**Target Fermi velocity of Ag (fcc): determination of the pressure**

The pressure is sought at which Ag (fcc) has a Fermi velocity of 14.37 ×10⁵ m/s within 0.03 ×10⁵ m/s. Each run is a PBEsol calculation in the unnamed code. The accessible settings are limited to 0, 5, 10, 15 and 20 GPa.

At 0 GPa, the first result is 14.19 ×10⁵ m/s.

Since the first run, at an extreme setting, came out too low, only the settings on one side remain. Setting 10 GPa follows and gives 14.52 ×10⁵ m/s.

By a straight line through the last two results, the target lies at about 5.5 GPa. Run at the nearest setting, 5 GPa: 14.37 ×10⁵ m/s.

This meets the target within the tolerance, and no further runs are needed.